Finding the pressure that gives Ti2SnPbO6 (P4/mmm) the right density

To settle which pressure yields a density of 7.36 g/cm³ for Ti2SnPbO6 (P4/mmm), within 0.02 g/cm³, a series of PBE calculations was run in VASP 6.6.1. Because runs can only be performed at 0, 3, 6 and 12 GPa, the question comes down to choosing among these settings.

The first run, at 0 GPa, gives 6.93 g/cm³. So far the result is too low. Physics offers a guide here: pressure raises the density. Following that hint, the next run uses 6 GPa and yields 7.16 g/cm³.

On a linear estimate, the target lies at about 11.2 GPa. The nearest setting that can be used is 12 GPa, and it gives 7.37 g/cm³. With that, the target of 7.36 g/cm³ is met within the tolerance, and three runs turned out to be enough.